This search determines which of 11 crystals that contain hafnium reaches a band gap of 2.2 eV within 0.2 eV. The band gap is obtained with PBE in CP2K, for one candidate per run. Structures used in these calculations had been relaxed with r2SCAN.

For guidance, the previously known mean atomic mass of each candidate is listed.

```
candidate	mean atomic mass (u)
HfMoN2 (P-6m2)	75.6
ZrHf3O8 (P-4m2)	62.9
Ba3HfSn2S9 (Cmmm)	74.4
HfTiPb2O6 (P4mm)	73.7
Sr3HfTi2O9 (P4/mmm)	45.4
HfTiSi2 (R-3m)	70.6
Zr2HfTiO8 (Cm)	44.7
HfNbN2 (P-3m1)	74.9
NaLaHf2O6 (Imm2)	61.5
Hf3Si3N8 (P31c)	52.3
Ca2ZrHfO6 (Fm-3m)	44.6
```

Earlier results for crystals that contain hafnium show that those with a higher mean atomic mass mostly have a smaller band gap. This guides the choice of candidates.

Candidate 1: HfTiSi2. Calculated band gap: 0.0 eV. Below target. Selecting a lower mean atomic mass: Hf3Si3N8, mean atomic mass 52.3 u, result 2.3 eV. This is the crystal that was looked for. No further candidates are examined.